### Which of the crystals of space group P1 has the wanted formation energy

We look for a formation energy of -0.21 eV/atom, within 0.04 eV/atom, among 11 crystals of space group P1. Each candidate gets its own PBE calculation in GPAW. The table lists the mean atomic mass of each candidate, which is already known:

| candidate | mean atomic mass (u) |
|---|---|
| AlGa2As2P | 57.9 |
| Ga4SeS5 | 51.8 |
| LaYTa2O8 | 59.8 |
| Sc2Al3InN6 | 30.8 |
| GeSnSb4Se8 | 93.6 |
| Pd4As3PBr4 | 83.4 |
| SiGe3N4O2 | 33.4 |
| Li4Ge2Se5S | 50.0 |
| Al5GaSb2As4 | 62.3 |
| Cs4GaB3Se12 | 79.1 |
| AlGaIn2Sb4 | 101.7 |

For crystals of space group P1, mean atomic mass and formation energy mostly rise together in earlier results. A higher mean atomic mass thus points to a higher formation energy. This rule is limited to crystals of space group P1.

Ga4SeS5 is calculated first and gives -0.65 eV/atom. The value falls short. A higher mean atomic mass should help, so Al5GaSb2As4 (62.3 u) is next. It gives -0.35 eV/atom. Since the result is too low, the next choice is Cs4GaB3Se12, with a higher mean atomic mass of 79.1 u. The calculation gives -0.64 eV/atom. Cs4GaB3Se12 does not follow the rule of thumb. Its result lies further from the target. The mean atomic mass is clearly not the only factor, and the search goes on. Since the result is too low, the next choice is GeSnSb4Se8, with a higher mean atomic mass of 93.6 u. The calculation gives -0.23 eV/atom. This crystal meets the target. No further candidates are needed.